Matching a required volume per atom within crystals of space group Pmn2_1 that contain sulfur

Candidates are taken from 9 crystals of space group Pmn2_1 that contain sulfur and calculated one by one with the unnamed code at the r2SCAN+D3(BJ) level, until one has a volume per atom within 0.2 Å³ of 17.6 Å³. Mean atomic mass is already known for each candidate:

| candidate | mean atomic mass (u) |
|---|---|
| ZnCu2SiS4 | 44 |
| Nb2TeS3 | 68 |
| ZnAg2SiS4 | 55 |
| BiSbS2I2 | 108 |
| W2TeS3 | 99 |
| NbIr2BiS8 | 79 |
| CdSO4 | 35 |
| WMoSe3S | 91 |
| Mo2TeS3 | 69 |

For crystals of space group Pmn2_1 that contain sulfur, earlier results indicate that the volume per atom is mostly larger where the mean atomic mass is higher. Candidates are selected accordingly.

The first candidate is ZnAg2SiS4. Its volume per atom is 20.4 Å³. The value is too high. ZnCu2SiS4, whose mean atomic mass is lower at 44 u, is calculated next and gives 17.6 Å³. This is the crystal being searched for, and the search ends.